# Screening crystals of space group Pmm2 for a target minimum optical phonon frequency

In this protocol the minimum optical phonon frequency of 11 crystals of space group Pmm2 is calculated one crystal after the other with SevenNet-l3i5 in SevenNet until one of them reaches 31.54 cm⁻¹ within 2.00 cm⁻¹.

For each candidate, the bulk modulus is already known from previous calculations, as the table shows.

| candidate | bulk modulus (GPa) |
|---|---|
| BaSn2PbO6 | 125 |
| Pt4PbBi2Sb | 100 |
| ZnHgTeSe | 42 |
| Cu5PdSn2 | 114 |
| Ti2TaWSi4 | 151 |
| CdAg2Pb | 53 |
| Zr2HfTiN4 | 251 |
| MnCoPd3Pt3 | 190 |
| Co3RhRu4 | 255 |
| Zr2TeN | 126 |
| TiTaW2Si4 | 160 |

Among crystals of space group Pmm2, a higher bulk modulus has in earlier results mostly gone together with a higher minimum optical phonon frequency. The search uses this to decide which candidate to try.

The calculation for Zr2HfTiN4, the first candidate, yields 119.64 cm⁻¹.

This is too high, so the next candidate should have a lower bulk modulus. We choose ZnHgTeSe, whose bulk modulus is 42 GPa, and obtain 30.82 cm⁻¹.

That agrees with the target of 31.54 cm⁻¹ closely enough, so this is the crystal in question, and the search stops.